Search of crystals that contain zinc by elastic constant C33

Goal: an elastic constant C33 of 53 GPa, within 6 GPa. Candidates: 14 crystals that contain zinc. Method: MACE-MPA-0 in MACE 0.3.16, one candidate per run.

The formation energy of every candidate is known from earlier calculations. Here they are.

```
candidate,structure,formation energy (eV/atom)
Mg2ZnCu3,R-3m,-0.1764
Mg2ZnCdTe4,R3m,-0.6861
ZnCdGeSnO6,R3,-1.6138
SrZnO2,P4/mmm,-1.8999
MgZn2HgO4,P3m1,-1.5156
Ca8ZnSnO10,R-3m,-2.6996
ZnCuO2,P3m1,-1.0414
CaLi4ZnSn2,R-3m,-0.3713
Zn3GaAu3Sb,R3m,-0.0552
LiLa2ZnTl2,P-6m2,-0.3525
Ti2ZnPd,P4/mmm,-0.3401
ZrZnCu2Se4,I-42m,-0.6049
Zn2CuO3,P6_3mc,-1.2088
MgZnO2,P3m1,-2.1694
```

The rule for crystals that contain zinc is simple. A higher formation energy mostly comes with a lower elastic constant C33. So formation energy guides the search.

First candidate: LiLa2ZnTl2. Result: 42 GPa. Below the target. The next candidate, ZrZnCu2Se4, has a lower formation energy of -0.6049 eV/atom. It gives 67 GPa. A linear estimate from the last two results gives a formation energy of about -0.4636 eV/atom. The closest remaining candidate is CaLi4ZnSn2 (-0.3713 eV/atom). Its result is 56 GPa. This crystal matches the target. The search ends.